### Finding the pressure that gives InCuAgSn (Pm) a target volume per atom

This section searches for the pressure at which InCuAgSn (Pm) has a volume per atom of 19.2 Å³, within 0.1 Å³. The runs use PBEsol in VASP 6.6.1. The data set covers 0, 1.5, 3, 4.5 and 6 GPa and no intermediate settings.

A first calculation at 0 GPa yields 19.5 Å³. The value so far is too high. Since pressure lowers the volume per atom, the next run uses 3 GPa, which gives 18.8 Å³. Following a straight line through the last two points, the target should be reached near 1.3 GPa. At 1.5 GPa, the closest available setting, the result is 19.2 Å³. That result is close enough to 19.2 Å³, and the search stops after three runs.